## Search among films with (10-10) faces for a chosen surface energy

PET-OMAD-S calculations in UPET are used to find, among 12 films with (10-10) faces, one with a surface energy of 2.611 J/m². A result within 0.090 J/m² counts as a match. Candidates are calculated one by one. The mean nearest-neighbour distances of the candidates come from earlier calculations. They are as follows.

```
candidate       crystal structure    film  mean nearest-neighbour distance (Å)
Mg5In(10-10)                P-62m   4.8 Å                                 3.09
AuSn(10-10)             NiAs type   7.5 Å                                 2.77
PtSb2(10-10)                P-3m1   6.9 Å                                 2.62
HfTi2N3(10-10)              P-3m1   5.4 Å                                 1.95
InCuO2(10-10)                R-3m   5.7 Å                                 1.86
Sc2InN3(10-10)              P-3m1   8.4 Å                                 2.09
TiMoN2(10-10)               P-3m1   9.8 Å                                 2.08
TaNbC2(10-10)                R-3m   5.5 Å                                 2.05
NbCrGe(10-10)               P-62m  11.6 Å                                 2.49
Mn3Ir(10-10)             P6_3/mmc   8.8 Å                                 2.38
ZrTa2N3(10-10)              P-62m   4.6 Å                                 1.98
HfGaRh(10-10)               P-62m  12.5 Å                                 2.61
```

For films with (10-10) faces, the surface energy mostly falls as the mean nearest-neighbour distance rises. Earlier results show this. The choice of the next candidate follows it. The search starts with Mn3Ir(10-10). The result is 2.993 J/m². This is too high. A crystal with a larger mean nearest-neighbour distance is next: NbCrGe(10-10), with 2.49 Å. It gives 2.605 J/m². The search ends with this crystal, after two runs. Its result is within the tolerance.